Which biaxial strain in the (001) plane gives KCoO2 (I-42d) a strain normal to the plane of 3.298 %, within 0.300 %? Calculations with PBE, carried out in VASP 6.6.1, settle this. No settings other than -1.5, -0.75, +0.75 and +1.5 % can be run.

The search begins at +1.5 %, which yields -2.568 %. Because a crystal that is stretched in a plane usually gets thinner across it, the search can respond to a value that is too low in a definite way. It continues with +0.75 %. That run gives -1.336 %. A linear estimate from the last two results points to about -2.07 %. The closest setting that can be used is -1.5 %. It yields 3.124 %. With this value the target is reached within the tolerance. The search is complete.